### A screen of crystals that contain scandium for a chosen density

We search 15 crystals that contain scandium for one with a density of 4.12 g/cm³, within 0.10 g/cm³, computing candidates one by one with RPBE in VASP. The candidates and their known mean atomic masses are as follows.

\begin{tabular}{lrr}
\hline
candidate & structure & mean atomic mass (u) \\
\hline
LaScAl2O6 & R32 & 33 \\
ScAlN2 & P4/nmm & 25 \\
ScGaN2 & P4/mmm & 36 \\
ScZnAlC2 & P-4m2 & 32 \\
ScFe2BiO6 & R3 & 46 \\
ScGaN2 & R-3m & 36 \\
Sc3AlN4 & Pm-3m & 27 \\
ScAlN2 & P4/mmm & 25 \\
ScAl2BiO6 & I-42m & 40 \\
ScAl2InO6 & I-42m & 31 \\
Sc3In2N5 & I4/mmm & 43 \\
ScBi & rock salt & 127 \\
Sc2SO2 & I4/mmm & 31 \\
ScAl2InN4 & R3m & 34 \\
YScAl2N4 & R3m & 30 \\
\hline
\end{tabular}

The choice is guided by earlier results for crystals that contain scandium: where the mean atomic mass is higher, the density is mostly higher as well.

First up is Sc3In2N5: 5.80 g/cm³. Too high. Moving to a lower mean atomic mass, we try ScAlN2 (P4/nmm) (25 u) and get 4.00 g/cm³. The value lies below the target. Next is Sc3AlN4, whose mean atomic mass of 27 u is higher, and it gives 4.06 g/cm³. With this result, the crystal that was looked for is found after three runs.